Question: which isotropic strain brings the energy above the undeformed crystal of BeTe (zinc blende) to 36 meV/atom, within 2 meV/atom? We use r2SCAN calculations in the unnamed plane-wave code to find out. You can run the calculation at -3, -2.5, -2, -1.5, -1 and -0.5 %, but at no other setting.

We start at -1 %. The result is 4 meV/atom. The current value is too low. Because the energy rises as the crystal is deformed further, the next setting is -2 %. This run gives 16 meV/atom. The last step went the right way, but not far enough. We go further, to -2.5 %. This gives 25 meV/atom. That was the right direction, but we are not there yet. Next we run at -3 %. It gives 37 meV/atom. That meets the target of 36 meV/atom. No more runs are needed.